Finding the strain along [111] under uniaxial stress that gives K2O (antifluorite) the wanted volume per atom

We look for the strain along [111] under uniaxial stress that gives K2O (antifluorite) a volume per atom of 21.399 Å³, within 0.009 Å³. Each run is a PBEsol calculation in VASP. Only the settings -1.6, -0.8, 0, +0.8 and +1.6 % can be used for the runs.

Run 1 is at −0.8 %. We get 21.267 Å³. The value so far is too low. Since stretching a crystal usually gives it more volume, we move to 0 %. It gives 21.312 Å³. A straight line through the last two runs reaches the target at about +1.55 %. The nearest available setting is +1.6 %. It gives 21.402 Å³. This is close enough to 21.399 Å³. We stop after three runs.